The question here is which biaxial strain in the (100) plane brings the volume per atom of Zr2HfTiSi4 (Pm) to 17.12 Å³ within 0.03 Å³, and we address it with PBEsol in GPAW. Runs were possible at 0, +0.8, +1.6 and +2.4 % and at no other settings, which limits the question to these points.

A first calculation at +1.6 % gives 16.91 Å³.

The value so far was too low. Because stretching a crystal usually gives it more volume, the next run used +2.4 %, which gave 17.11 Å³. The value is therefore acceptable, and the search concludes after two runs in total.